Matching a wanted band gap within crystals of space group R-3 that contain oxygen

Which of these 13 crystals of space group R-3 that contain oxygen comes to a band gap of 4.054 eV, within 0.100 eV? Each is calculated in turn with PBE using ABINIT 10.8.3. Before these calculations, the crystal structures had been relaxed with PBEsol.

The candidates and their known mean atomic masses are as follows.

| candidate | mean atomic mass (u) |
|---|---|
| Al3GaO6 | 24.67 |
| Al3InO6 | 29.18 |
| YAl3O6 | 26.58 |
| Ir3WO8 | 74.04 |
| Na2MoSnO6 | 35.66 |
| Na2MoSiO6 | 26.60 |
| ScInB2O6 | 27.74 |
| AlGaO3 | 28.94 |
| Li8GeO6 | 14.94 |
| Li8SnO6 | 18.01 |
| Sr6Li2SbAsO12 | 42.19 |
| MgZrB2O6 | 23.31 |
| ScAl3O6 | 22.19 |

Earlier results for crystals of space group R-3 that contain oxygen show that those with a higher mean atomic mass mostly have a smaller band gap. This guides the choice among the candidates.

For Ir3WO8, calculated first, the result is 0.000 eV.

The result is below the target. We turn to Na2MoSnO6, whose mean atomic mass is lower at 35.66 u, and obtain 2.348 eV.

Since the value falls short of the target, ScAl3O6 follows, with a lower mean atomic mass of 22.19 u. It yields 5.085 eV.

The last two results, joined by a straight line, reach the target at a mean atomic mass of about 27.26 u. Next comes ScInB2O6, the closest left at 27.74 u, which gives 4.197 eV.

A straight line through the last two results puts the target at a mean atomic mass of about 28.63 u. Of the remaining candidates, AlGaO3 comes nearest, with 28.94 u, and it gives 4.091 eV.

The search stops here, since this crystal meets the requirement. It took five runs.